For InSe (single layer), the biaxial strain in its plane is to be found at which the ionisation energy comes to 6.018 eV, with a tolerance of 0.009 eV. The runs are done with PBEsol in ABINIT. Only the settings -1.5, -0.75, 0, +0.75 and +1.5 % can be used for the runs.

A starting run at 0 % yields 6.000 eV. Too low a value is found, but one run does not show the direction. A second run at +1.5 % gives 5.917 eV.

The search is turned around to -0.75 %, on the other side. This gives 6.044 eV. Since no setting lies between -0.75 % and 0 %, and neither of their results is within the tolerance of the target, the search stops here. The target of 6.018 eV is bracketed by the two results. The closest result is 6.000 eV, at 0 %, and a straight-line estimate gives about -0.31 % for 6.018 eV.

The table below lists every run described above, in the order in which it was performed.

| strain (%) | ionisation energy (eV) |
|---|---|
| 0 | 6.000 |
| 1.5 | 5.917 |
| -0.75 | 6.044 |